**Among crystals of space group P6_3/mmc that contain zinc: finding a crystal with a given elastic constant C13**

The question was which of 11 crystals of space group P6_3/mmc that contain zinc had an elastic constant C13 of 66.0 GPa, within 4.0 GPa. We calculated the elastic constant C13 one candidate at a time, with PBEsol in VASP. The volume per atom of every candidate was already known from earlier calculations. Here they are.

| candidate | volume per atom (Å³) |
|---|---|
| KZnAs | 25.910 |
| RbZnBr3 | 29.488 |
| KZnP | 23.730 |
| Ti2Zn | 15.516 |
| LaZnSi | 21.745 |
| Zn4Ga2O7 | 11.234 |
| KZnSb | 30.530 |
| ZnMoN2 | 9.678 |
| LaZnPd2 | 19.696 |
| RbZnCl3 | 25.127 |
| CsZnBr3 | 30.826 |

Among crystals of space group P6_3/mmc that contain zinc, a larger volume per atom had mostly gone with a lower elastic constant C13 in earlier results. We used this to choose.

The first candidate was KZnAs. Its elastic constant C13 came out as 9.4 GPa. Below the target. A crystal with a smaller volume per atom was needed. We took LaZnPd2 (19.696 Å³), which gave 67.1 GPa. That result lay within the tolerance. This was the crystal looked for, found after two runs.